Which biaxial strain in the (100) plane brings the mean nearest-neighbour distance of Ga2In3As5 (I-4m2) to 2.5829 Å, within 0.0010 Å, was established by successive optB88-vdW calculations with CP2K 2026.2. Calculations are available only at -1.5, -1, -0.5 and 0 %, so the search is confined to these settings.

A first run at 0 % produces 2.6046 Å. It is known that stretching a crystal usually moves its atoms apart. As the result so far was too high, the search continued with -1 %, yielding 2.5905 Å. Drawing a straight line through the last two points suggests a setting of about -1.54 %. The calculation at -1.5 %, the nearest possible value, gives 2.5830 Å. This is close enough to the target of 2.5829 Å, and the search ended after three runs.

In the table below, the runs described above appear in the sequence in which they were performed.

```
strain (%)	mean nearest-neighbour distance (Å)
0	2.6046
-1	2.5905
-1.5	2.5830
```